This entry follows a search through 10 crystals with the fcc structure for an elastic constant C11 of 346.83 GPa, within 20.00 GPa. Each candidate is calculated in turn with revTPSS, using VASP.

Earlier calculations have already provided the mean nearest-neighbour distance for all candidates. They are:

| candidate | mean nearest-neighbour distance (Å) |
|---|---|
| Ir | 2.7100 |
| Ni | 2.4469 |
| Pd | 2.7421 |
| Ti | 2.8821 |
| Pt | 2.7695 |
| La | 3.6566 |
| Y | 3.5530 |
| Rh | 2.6844 |
| Au | 2.8887 |
| Cu | 2.5111 |

Earlier results for crystals with the fcc structure show that those with a larger mean nearest-neighbour distance mostly have a lower elastic constant C11. This helps decide which candidate to try next.

A first calculation for Pd gives an elastic constant C11 of 246.94 GPa. Since that is too low, we pick Cu, whose mean nearest-neighbour distance is smaller at 2.5111 Å. Its result is 222.16 GPa. The rule of thumb fails for Cu, whose result is further from the target. So the mean nearest-neighbour distance alone isn't enough, and the search continues. Since that is too low, we pick Ni, whose mean nearest-neighbour distance is smaller at 2.4469 Å. Its result is 335.13 GPa. That fits, so the search stops with this crystal.